## A target density among crystals that contain nickel

We search 13 crystals that contain nickel for a density of 6.676 g/cm³, within 0.300 g/cm³, calculating one candidate after another with PBEsol as implemented in VASP 6.6.1.

The candidates and their known mean atomic mass are as follows.

| candidate | structure | mean atomic mass (u) |
|---|---|---|
| CoNiPt2 | P3m1 | 126.95 |
| Ni3Ge2 | P-6m2 | 64.27 |
| FeNiB2 | Cm | 34.04 |
| CsLaNi4As4 | C2/m | 80.63 |
| Ni2Pt2WMo3 | Pmm2 | 122.40 |
| Al3CoNiRh | P4mm | 50.25 |
| In2Ni | I4/mcm | 96.11 |
| Ni3Ag2Sn2 | Cm | 89.89 |
| Al5CoNi3Cu | P4mm | 43.35 |
| AlCd3Ni3As | Pmm2 | 76.90 |
| NiCu9 | P-6m2 | 63.06 |
| TiNiGe | half-Heusler | 59.73 |
| Ni3Sn2P2 | R-3m | 67.92 |

Earlier results for crystals that contain nickel show that those with a higher mean atomic mass mostly have a higher density, which helps guide the choice here.

First up is CsLaNi4As4, which gives 7.069 g/cm³. The last result is too high, which points to a crystal with a lower mean atomic mass. For Ni3Sn2P2, with 67.92 u, we get 7.449 g/cm³. Contrary to expectation, Ni3Sn2P2 takes us further from the target. The mean atomic mass is evidently not the whole story, and the search continues. Since the result is above the target, the next candidate should have a lower mean atomic mass. We pick TiNiGe (59.73 u), which gives 6.808 g/cm³. So this crystal is the one sought, found in three runs.